## Targeting a given minimum optical phonon frequency within crystals of space group P3m1

The search covers 10 crystals of space group P3m1, with the aim of finding a minimum optical phonon frequency of 18 cm⁻¹ (tolerance 3 cm⁻¹). Candidates were calculated one after another with PBE in VASP.

The candidates and their volumes per atom, as obtained in earlier calculations, are as follows.

| candidate | volume per atom (Å³) |
|---|---|
| Cd2SbCl | 34.344 |
| GeSiC2 | 11.333 |
| Mg2PI | 25.628 |
| Al2GaAsN2 | 14.594 |
| HfTiSi2C4 | 12.527 |
| GaSbN2 | 17.023 |
| Ga2BSbP2 | 20.399 |
| AlGa5N6 | 11.579 |
| VAlC2 | 11.403 |
| B3SbP2 | 13.888 |

Within crystals of space group P3m1, earlier results link a larger volume per atom to a lower minimum optical phonon frequency in most cases. The candidates were chosen on this basis. The calculation for HfTiSi2C4, taken first, yields 40 cm⁻¹. Since the value exceeds the target, GaSbN2 was taken next because of its larger volume per atom of 17.023 Å³. The result is 69 cm⁻¹. GaSbN2 moved the result away from the target. The volume per atom thus does not fully govern the outcome, and the search was continued. Since the value exceeds the target, Mg2PI was taken next because of its larger volume per atom of 25.628 Å³. The result is 63 cm⁻¹. This is above the target, so a crystal with a larger volume per atom was chosen next: Cd2SbCl, whose volume per atom is 34.344 Å³. It gives 20 cm⁻¹. This crystal is the one sought, and the search ends after four runs.